## Finding the biaxial strain in the (10-10) plane that gives TaMoN2 (P-3m1) a chosen density

Let's find the biaxial strain in the (10-10) plane at which the density of TaMoN2 (P-3m1) hits 12.51 g/cm³, within 0.02 g/cm³. We use VASP with PBEsol for each run. The list of possible settings is short: -1.6, -0.8, 0, +0.8 and +1.6 %. Nothing outside that list can be run.

First we try +0.8 %. The result is 12.27 g/cm³. Here the physics tells us where to go: stretching a crystal usually lowers its density. Our value is too low, so we step to 0 % and get 12.39 g/cm³.

From the last two runs, a linear estimate says about -0.80 %. We go to -0.8 %, as close as we can get, and the result is 12.52 g/cm³. That is within the tolerance, and the search stops after three runs.